PET-OMat-S calculations in UPET locate the share of Te replaced by S that gives Cd4TeSe3 (Cm) a lattice parameter c of 7.5299 Å, within 0.0100 Å. We can run calculations only at 0, 33.3, 66.7 and 100 %.

The first run, at 66.7 %, gives 7.5888 Å. With the value too high and only one run done, we test 0 % to find the direction. It returns 7.7285 Å. The linear estimate from the last two runs puts the target near 95 %. We run the closest setting, 100 %, and get 7.5282 Å. That meets the target of 7.5299 Å within the tolerance, and the search stops.